To find the pressure at which the band gap of ZrO2 (fluorite) is 3.36 eV, within 0.01 eV, I ran a series of calculations with PBEsol in ABINIT 10.8.3. I should add that I can only run the calculations at 0, 2.5, 5, 7.5 and 10 GPa and at nothing in between.

The first run, at 0 GPa, gave 3.34 eV. Since the starting run sat at the extreme end of the range and its result was already too low, the search could only move the other way. I tried 2.5 GPa next and got 3.36 eV. This run, at 2.5 GPa, gave 3.36 eV, which is close enough to 3.36 eV, and so two runs were enough.